A wanted electron affinity among films with (11-20) faces that contain sulfur

Target: an electron affinity of 3.24 eV, within 0.04 eV. Candidates: 11 films with (11-20) faces that contain sulfur. I calculate them one by one with LDA, in SIESTA. The structures were relaxed beforehand with PBEsol. Known band gaps of the candidates, from earlier calculations:

| candidate | crystal structure | film | band gap (eV) |
|---|---|---|---|
| Zn2Cd3Se2S3(11-20) | R3m | 4.1 Å | 2.4 |
| Zn4TeSe2S(11-20) | P3m1 | 10.0 Å | 1.8 |
| Na3LiS4(11-20) | P-6m2 | 6.5 Å | 1.1 |
| Mg2TeS(11-20) | P3m1 | 6.4 Å | 2.6 |
| Zn4CdS5(11-20) | R3m | 7.7 Å | 2.6 |
| InTlS2(11-20) | P6_3/mmc | 7.7 Å | 1.3 |
| PtTeS(11-20) | P3m1 | 3.8 Å | 0.7 |
| Zn3BeSeS3(11-20) | R3m | 7.5 Å | 2.9 |
| MgZn2S3(11-20) | P3m1 | 5.8 Å | 2.8 |
| SnPbSeS(11-20) | R3m | 8.4 Å | 0.9 |
| Zn2TeS(11-20) | R3m | 4.0 Å | 3.0 |

Earlier results for films with (11-20) faces that contain sulfur show that those with a larger band gap mostly have a smaller electron affinity. I use this to choose candidates.

The first calculation, for Zn2TeS(11-20), gives 2.96 eV.

Below target. The next choice is Zn2Cd3Se2S3(11-20), with a smaller band gap of 2.4 eV, giving 3.78 eV.

Linear estimate: the target lies near a band gap of 2.8 eV. The closest remaining candidate is MgZn2S3(11-20) (2.8 eV), which gives 3.22 eV.

With 3.22 eV, MgZn2S3(11-20) meets the target. I needed three runs.